This example asks at which biaxial strain in the (001) plane the maximum zone-centre phonon frequency without LO shift of ZnIn2Se4 (I-4) equals 197.4 cm⁻¹, to within 0.5 cm⁻¹. We answer it by calculations in the unnamed plane-wave code with PBE. Calculations are available only at the following settings: -2, -1, 0, +1 and +2 %.

The search begins at 0 %, where the result is 201.3 cm⁻¹.

This is too high, and a single run does not show which way to go. So a second run is made at +1 %. It gives 197.5 cm⁻¹.

The result lies within the tolerance, so no further runs are needed.